The question is which of 15 crystals of four elements has a refractive index of 1.680, within 0.030. I calculated the refractive index for one candidate at a time, with PBE in VASP. Here is the band gap of each candidate, taken from earlier calculations.

```
candidate,structure,band gap (eV)
MgZnGa4O8,F-43m,2.6
Ca2TiSnO6,Pmm2,2.6
MgCdPb2O4,Pm,2.0
NaLiTa2O4,P-3m1,1.6
ZrTiGe2O6,I4mm,1.7
KAgGeF6,F-43m,2.2
Ba2LuNbO6,Fm-3m,3.0
RbKHgO2,I4mm,2.0
Zr2TiSiO8,Cmm2,2.2
MgZn2WO6,I4/m,1.6
ScInCu2O4,P2/m,1.3
Hf2TiGeO8,Pmmm,1.7
YAlGaN3,Cm,2.4
LaScAl2O6,Imm2,3.7
Mg4Al6SO12,I-43m,4.1
```

The choice was guided by earlier results for crystals of four elements. In those, a larger band gap mostly came with a lower refractive index. The search began with Hf2TiGeO8. That gives 2.337. That is too high. So the next candidate has a larger band gap: LaScAl2O6, at 3.7 eV. It gives 2.141. The value is too high. Next came Mg4Al6SO12, with a larger band gap of 4.1 eV. That gives 1.664. So this is the crystal that meets 1.680.